One candidate at a time, PBEsol calculations in the unnamed plane-wave code give the Debye temperature of 13 crystals of space group R-3m, with the aim of reaching 558.9 K within 10.0 K. The table below collects the volume per atom of the candidates, as found in earlier calculations.

```
candidate,volume per atom (Å³)
CuAgSn,18.791
HfZn3Ga3,17.427
Ti2AsC,13.088
Y2Ni3S2,16.346
ZrW3C4,10.749
FeCoRuGe,12.204
ScVN2,9.552
Ga4C3,12.251
Sc2AsSe,19.784
CaHgO2,16.991
NaCrS2,17.372
Nb2AlN,13.945
Ir3Sn2S2,17.779
```

Since earlier results for crystals of space group R-3m show that those with a larger volume per atom mostly have a lower Debye temperature, the volume per atom of each candidate offered a guide to where its Debye temperature would lie.

The search starts with HfZn3Ga3, which gives a Debye temperature of 322.7 K.

The result is too low. Turning to a smaller volume per atom, the next candidate is Ti2AsC (13.088 Å³), which gives 396.3 K.

This is below the target, and ZrW3C4 is chosen next for its smaller volume per atom of 10.749 Å³. It yields 563.4 K.

This is the crystal sought, since its result meets the target of 558.9 K.